The aim here is to find which of 9 crystals of space group I-4m2 has a maximum zone-centre phonon frequency without LO shift of 161.18 cm⁻¹ within 4.00 cm⁻¹, calculating the maximum zone-centre phonon frequency without LO shift with WC in SIESTA for one candidate at a time.

For each candidate, the volume per atom is already known from previous calculations and is shown below.

| candidate | volume per atom (Å³) |
|---|---|
| In2AgAsSe2 | 28.280 |
| Hg3TeS2 | 28.578 |
| CaGaCuP2 | 17.763 |
| HfGeO4 | 12.512 |
| In3SbP2 | 28.724 |
| MgZn2Se3 | 24.160 |
| Sc2AgAsSe2 | 27.051 |
| Cd2HgTe3 | 33.934 |
| SrGaCuP2 | 18.844 |

For crystals of space group I-4m2, previous results indicate that the maximum zone-centre phonon frequency without LO shift is mostly lower when the volume per atom is larger, and the search made use of this.

The first calculation, for SrGaCuP2, gives a maximum zone-centre phonon frequency without LO shift of 304.73 cm⁻¹.

The value is too high, which points to a crystal with a larger volume per atom, and MgZn2Se3, whose volume per atom is 24.160 Å³, yields 328.20 cm⁻¹.

The result for MgZn2Se3 moved away from the target, against the rule of thumb, so the volume per atom is evidently not all that counts. The search goes on. To bring the value down, the search moves to a larger volume per atom and takes Hg3TeS2 (28.578 Å³), which gives 262.38 cm⁻¹.

Being too high, the result leads to Cd2HgTe3, a candidate with a larger volume per atom of 33.934 Å³. Its calculation gives 160.98 cm⁻¹.

The search closes with Cd2HgTe3, whose value of 160.98 cm⁻¹ meets the target of 161.18 cm⁻¹, after four runs.